The question is which of 10 crystals that contain silver reaches a band gap of 4.5 eV, within 0.1 eV. We answer it by calculating one candidate after the other with PBE0@PBE in GPAW 26.7.0. We did not relax the structures with the same method: that step had already been done with PBEsol.

The table below lists the mean atomic mass of each candidate, which is already known.

```
candidate           mean atomic mass (u)
In2AgF3 (P-3m1)                     65.8
NaAgO (I4/mmm)                      49.0
KAgSiO3 (C2/c)                      37.2
LiIn2AgTe4 (I-4)                   106.9
Ag2AuCl3 (Cmcm)                     86.5
AgBi2S3Cl (P2_1/m)                  93.9
LiAgF4 (P2_1/c)                     31.8
AgAsO2 (C2)                         53.7
TaAgO3 (R-3c)                       67.4
AgBiF4 (Pmn2_1)                     65.5
```

We let earlier results for crystals that contain silver guide the choice. In those, a higher mean atomic mass mostly came with a smaller band gap.

Starting with AgBi2S3Cl, we obtain 2.0 eV.

Since we are below the target, we choose a crystal with a lower mean atomic mass. NaAgO, at 49.0 u, gives 3.1 eV.

We fall short of the target, so the next candidate is LiAgF4, with a lower mean atomic mass of 31.8 u. Its result is 4.5 eV.

That is close enough to the target of 4.5 eV, so this crystal is our answer.